**Searching crystals of space group F-43m for one with the wanted volume per atom**

Here is how I searched 10 crystals of space group F-43m for a volume per atom of 22.19 Å³, to within 0.40 Å³. Each candidate was calculated separately with PET-OMat-S in UPET. The table below gives the mean atomic mass of each candidate, known before the search.

| candidate | mean atomic mass (u) |
|---|---|
| LaNbAlPbO6 | 56 |
| GdCdHgPt | 166 |
| LuNbMo4 | 109 |
| Fe2CoPb | 94 |
| FeNi4GeO8 | 35 |
| LiMgAuPd | 84 |
| GdMgNi4 | 69 |
| CdAg2Pb | 134 |
| SrCaHfTiO6 | 45 |
| TiMnTlPt | 126 |

The choice was guided by earlier results on crystals of space group F-43m: those with a higher mean atomic mass mostly also have a larger volume per atom.

I started with GdMgNi4, whose volume per atom came out at 14.35 Å³.

That was too low. I tried GdCdHgPt next, with a mean atomic mass of 166 u, which is higher, and found 21.92 Å³.

So the answer is GdCdHgPt, with 21.92 Å³. I needed two runs to get there.